Among 12 films with (010) faces, we are looking for one with an ionisation energy of 5.92 eV, within 0.10 eV. We compute the ionisation energy for one crystal after another, using PBE0@PBE in GPAW. Before any of this, the structures had already been relaxed with PBEsol.

Here is the band gap for each candidate, known from earlier calculations:

```
candidate           crystal structure             film  band gap (eV)
PbF2(010)                        Pnma            7.7 Å            6.4
Si5Ge(010)                       Imm2  5.8 Å, H-capped            2.8
AlGa2N3(010)                     Immm            8.3 Å            2.8
Al2GaIn3As3P3(010)                 Cm            6.1 Å            1.7
ZnCdSe2(010)                       Cm            6.2 Å            3.5
SiGe(010)                          Cm  3.9 Å, H-capped            3.5
Rb2S(010)                        Pnma           10.1 Å            3.1
ZnCd3HgTe5(010)                    Cm            6.8 Å            2.8
MgZnO2(010)                        Cm            4.9 Å            4.6
SnSiO4(010)                      Cmmm           12.9 Å            4.0
GeSnO4(010)                      Cmmm            6.6 Å            3.6
Sr2ZnWO6(010)                  P2_1/c            8.4 Å            4.9
```

Earlier results for films with (010) faces show that those with a larger band gap mostly have a higher ionisation energy, and we use this to guide the choice.

The first candidate is GeSnO4(010), which gives 9.45 eV.

Too high. Al2GaIn3As3P3(010), whose band gap is 1.7 eV, is smaller in band gap and gives 5.93 eV.

This result is close enough to 5.92 eV, which makes it the crystal we were after.